# On finding a specified maximum zone-centre phonon frequency without LO shift among crystals that contain bismuth

The question is which of 11 crystals that contain bismuth has a maximum zone-centre phonon frequency without LO shift of 252.73 cm⁻¹, within 30.00 cm⁻¹. The maximum zone-centre phonon frequency without LO shift is calculated for one candidate at a time with SevenNet-0 in SevenNet 0.13.0. The mean nearest-neighbour distance of each candidate is known from earlier calculations and is listed in the following table.

```
candidate           mean nearest-neighbour distance (Å)
Ag3Bi2SbS6 (P-3m1)                                 2.81
NbBiO4 (Cmc2_1)                                    2.04
Ca2TaBiO6 (Pmm2)                                   2.06
LiBiO3 (R-3)                                       2.13
BiSbO4 (P-4m2)                                     2.19
LaLu2BiO6 (P-3m1)                                  2.23
CaLaBi (I4/mmm)                                    3.26
NbSi2BiO8 (I-4m2)                                  1.75
NaTl2Bi (Heusler)                                  3.45
ScAlInBiO6 (R3)                                    2.04
Ca2NbBiO6 (Amm2)                                   2.03
```

For crystals that contain bismuth, previous calculations indicate that the maximum zone-centre phonon frequency without LO shift is mostly lower where the mean nearest-neighbour distance is larger. The candidates are selected on this basis. For ScAlInBiO6, the first candidate, the calculation gives 599.11 cm⁻¹. The value lies above the target. Choosing a larger mean nearest-neighbour distance, the next candidate is LaLu2BiO6 at 2.23 Å, giving 557.32 cm⁻¹. The result exceeds the target. The next candidate is therefore Ag3Bi2SbS6, whose mean nearest-neighbour distance is larger at 2.81 Å. Its result is 251.38 cm⁻¹. This is the crystal that was looked for, and the search stops here.